Matching a set mean nearest-neighbour distance within a group of crystals of space group C2/m

Calculations with PET-MAD-S 1.6 in UPET search 16 crystals of space group C2/m for a mean nearest-neighbour distance of 2.105 Å, within 0.030 Å. One candidate is calculated at a time. The mean atomic mass is already available for each candidate. It is shown in the table.

| candidate | mean atomic mass (u) |
|---|---|
| Sc5InN6 | 35 |
| HfW2SnSe8 | 108 |
| Cu5Pd | 71 |
| AlIn2Sb2P | 89 |
| SrCaCd4Sb4 | 106 |
| Hf3Ta2NbC6 | 89 |
| Mg5ZnO6 | 24 |
| Al5Cu3Ru2 | 53 |
| Y2ScAlGa4N8 | 40 |
| Al4Ag | 43 |
| TiTa5C6 | 85 |
| HfW2SnS8 | 77 |
| AlWSe4 | 88 |
| InCuF4 | 42 |
| Zr5HfN6 | 60 |
| ZrTaN2 | 75 |

For crystals of space group C2/m, earlier results link a higher mean atomic mass with a larger mean nearest-neighbour distance in most cases. The choice of the next candidate followed this rule.

The first calculation, for Hf3Ta2NbC6, gives 2.251 Å. This exceeds the target. HfW2SnS8 is chosen next, since its mean atomic mass of 77 u is lower. The result is 2.445 Å. Contrary to the rule of thumb, HfW2SnS8 gives a result further from the target. The mean atomic mass does not account for everything. The search continues. Since the value is too high, the search turns to a lower mean atomic mass, choosing Al4Ag (43 u). It gives 2.815 Å. Al4Ag does not follow the rule of thumb. Its result lies further from the target. Other factors besides the mean atomic mass play a part. The search continues. With the value above the target, the search moved to Sc5InN6, a crystal with a lower mean atomic mass (35 u), which gives 2.227 Å. The value is too high. The search moves to a lower mean atomic mass. Mg5ZnO6, with 24 u, gives 2.099 Å. The crystal meets the condition. The search took five runs.